The aim here is to find the strain along [100] under uniaxial stress at which the mean nearest-neighbour distance of HfO2 (P2_1/c) reaches 2.0940 Å within 0.0010 Å, using SevenNet-l3i5 calculations in SevenNet. Runs are available at -3, -1.5, 0, +1.5 and +3 % and at no other settings, which means the setting in question can only be one of these.

The initial run is made at -3 % and gives 2.0745 Å.

It is known that stretching a crystal usually moves its atoms apart. With the current value too low, this pointed the search toward -1.5 %, and the run there gave 2.0796 Å.

A straight line through the last two runs reaches the target at about +2.7 %, so the nearest available setting, +3 %, is taken next and gives 2.0945 Å.

That is close enough to 2.0940 Å to fall within the tolerance, and no further runs were needed.